For YHfC4 (Pmmm), the biaxial strain in the (001) plane was varied to bring the density to 8.20 g/cm³, within 0.01 g/cm³. Each run was a PET-OMat-S calculation in UPET 0.3.1. Runs were possible only at the settings -1, -0.5, 0, +0.5 and +1 %, so the calculations were limited to these values.

A first run was made at 0 %. It gave 8.34 g/cm³.

At this point the value was too high. From physics, stretching a crystal usually lowers its density. Following this, +1 % was run next and gave 8.21 g/cm³.

At +1 % the value was 8.21 g/cm³, which met the target. The search took two runs.